## Tuning the volume per atom of Rb2SrSnIBr5 (Pmmm) by pressure

At which pressure does the volume per atom of Rb2SrSnIBr5 (Pmmm) come to 36.4 Å³, within 0.1 Å³? We answer this with calculations using LDA in SIESTA 5.4.2. Calculations were possible only at 0, 0.5, 1 and 2 GPa.

The first run, at 0 GPa, gives 39.0 Å³.

The value so far is too high. Since pressure lowers the volume per atom, the next setting should lie on the side that corrects this, so we try 1 GPa, which gives 37.6 Å³.

The straight line through the last two points meets the target at roughly 1.86 GPa. At 2 GPa, the closest available setting, the result is 36.4 Å³.

The result is within the tolerance, so the search is complete after three runs in total.